Search over strain along [110] under uniaxial stress for a wanted volume per atom of Hf4Zn3SnO12 (Im-3)

At which strain along [110] under uniaxial stress does the volume per atom of Hf4Zn3SnO12 (Im-3) reach 11.794 Å³ within 0.005 Å³? Determined by calculations with PBEsol in VASP. Calculations can be run at 0, +0.8, +1.6 and +2.4 % and at no other settings.

The first run, at 0 %, gives 11.764 Å³.

The result is too low, and stretching a crystal usually gives it more volume. The search therefore continues with +0.8 %, giving 11.795 Å³.

That matches 11.794 Å³ within tolerance, and the search stops here, after two runs.

The setting for exactly 11.794 Å³, interpolated between runs, is about +0.774 %.